At which share of Ga replaced by Al does the lattice parameter a of Ga8Te3Se3S2 (Pm) come to 6.6277 Å, within 0.0008 Å? I used r2SCAN+D3(BJ) calculations in VASP 6.6.1 to find out. Only the settings 0, 25, 62.5, 87.5 and 100 % are open to calculation here.

A first calculation at 100 % gives 6.6081 Å. At the extreme setting used first, the result was too low. I therefore turned to the remaining side and ran 62.5 %, which gives 6.6200 Å. The linear estimate from the last two runs is about 38 %. I used 25 %, the nearest setting available, and it gives 6.6252 Å. Taking the last two runs and joining them by a straight line gives about 7 % for the target. Running 0 %, the closest available, gives 6.6272 Å. That result lies close enough to the target of 6.6277 Å, and the search stops after four runs.